## Matching a wanted effective hole mass within crystals of four elements

Which of these 10 crystals of four elements has an effective hole mass of 1.1 mₑ, within 0.1 mₑ? We calculate the effective hole mass one candidate at a time with r2SCAN in the unnamed plane-wave code. For each candidate, the band gap is known from calculations done before. The values are:

\begin{tabular}{lrr}
\hline
candidate & structure & band gap (eV) \\
\hline
ZrTiAl4O10 & Amm2 & 3.63 \\
YAlGaN3 & P3m1 & 1.40 \\
Zn2PbTe2Se & Cm & 0.72 \\
Tl2CuAuO2 & C2/m & 0.98 \\
SrCu4PbO4 & I-4m2 & 1.58 \\
MgZnH3F & Amm2 & 2.08 \\
MgHgH3F & Amm2 & 0.60 \\
MgCdH3F & Amm2 & 2.36 \\
GaB2SbP2 & P3m1 & 0.44 \\
MgCd2HgSe4 & I-42m & 1.12 \\
\hline
\end{tabular}

For crystals of four elements, past results suggest that a larger effective hole mass usually comes with a larger band gap. We pick candidates with that in mind.

1. Starting with GaB2SbP2, we get an effective hole mass of 0.2 mₑ.
2. The value is too low, so we went for ZrTiAl4O10, which has a larger band gap of 3.63 eV. It gives 1.1 mₑ.

This is the one we were looking for, found after two runs.